We look for the share of Sr replaced by Ca at which Sr3V2O7 (I4/mmm) has a volume per atom of 11.37 Å³. A deviation of up to 0.04 Å³ is accepted. The calculations use PET-OMAD-S in UPET 0.3.1. The only settings that can be computed are 0, 33.3, 50, 83.3 and 100 %.

The first setting tried is 50 %. The calculation gives 11.63 Å³. This is too high. With one run, the right direction is unknown. The second run uses 83.3 %. Its result is 11.35 Å³. This value is close enough to 11.37 Å³. The search ends after two runs. Exactly 11.37 Å³ would lie at about 80.9 %. This follows from interpolating between the runs.